Task: among 12 crystals of space group C2/m, find one whose maximum zone-centre phonon frequency without LO shift is 678 cm⁻¹, within 70 cm⁻¹. Candidates are computed one after another. We use HSE06 in the unnamed plane-wave code.

The mean nearest-neighbour distance of every candidate is known from earlier calculations. It is shown below.

<table>
<tr><th>candidate</th><th>mean nearest-neighbour distance (Å)</th></tr>
<tr><td>MgC2</td><td>1.57</td></tr>
<tr><td>MgSb2O6</td><td>1.93</td></tr>
<tr><td>SrC2</td><td>1.75</td></tr>
<tr><td>VMoSi4</td><td>2.55</td></tr>
<tr><td>MgBi2O6</td><td>2.01</td></tr>
<tr><td>Sc2Ge2O7</td><td>1.80</td></tr>
<tr><td>Al5Cu</td><td>2.77</td></tr>
<tr><td>Al5Ni</td><td>2.69</td></tr>
<tr><td>Sc2S3</td><td>2.51</td></tr>
<tr><td>NbW4Mo</td><td>2.74</td></tr>
<tr><td>Y2C3N6</td><td>1.42</td></tr>
<tr><td>BaW2O6</td><td>1.98</td></tr>
</table>

We limit the rule to crystals of space group C2/m. For these, earlier results show that a larger mean nearest-neighbour distance mostly means a lower maximum zone-centre phonon frequency without LO shift. The next candidate is chosen accordingly.

The search begins with MgC2. It gives 1982 cm⁻¹. The result lies above the target. So we move to a larger mean nearest-neighbour distance. Sc2S3, with 2.51 Å, gives 378 cm⁻¹. The value falls short of the target. We pick a smaller mean nearest-neighbour distance. BaW2O6 has 1.98 Å and yields 788 cm⁻¹. A linear estimate asks for a mean nearest-neighbour distance of about 2.12 Å. Of the remaining crystals, MgBi2O6 is nearest, with 2.01 Å. This gives 714 cm⁻¹. This crystal is the one we were looking for. The search ends.